### Picking out one of the crystals of space group P4/mmm by its density

Suppose we want a crystal with a density of 5.08 g/cm³, give or take 0.30 g/cm³, among 12 crystals of space group P4/mmm. We calculate the density of the candidates one by one with PET-OMat-S, using UPET 0.3.1.

The table below gives the known mean atomic mass of each candidate.

| candidate | mean atomic mass (u) |
|---|---|
| MnCrTl2Cl6 | 73 |
| Zr2CN | 52 |
| Sm2VZnO6 | 51 |
| HfTiSi2 | 71 |
| Ni4CuAgSb2 | 81 |
| Al2CuIr | 77 |
| Mg2CdPCl3 | 43 |
| YGa5Co | 71 |
| Al2RhMo | 63 |
| Na2PbPN | 60 |
| Ca2NbBiO6 | 48 |
| K5Br2N | 46 |

For crystals of space group P4/mmm, earlier results show that the mean atomic mass and the density mostly rise together, so that a higher mean atomic mass goes with a higher density. We used this trend to pick the next candidate.

Our first choice is YGa5Co, with a calculated density of 6.74 g/cm³. We need to bring the value down, so the next crystal should have a lower mean atomic mass. We pick Na2PbPN (60 u) and get 4.96 g/cm³. That matches the target of 5.08 g/cm³, and so this crystal is the one sought. The search took two runs in total.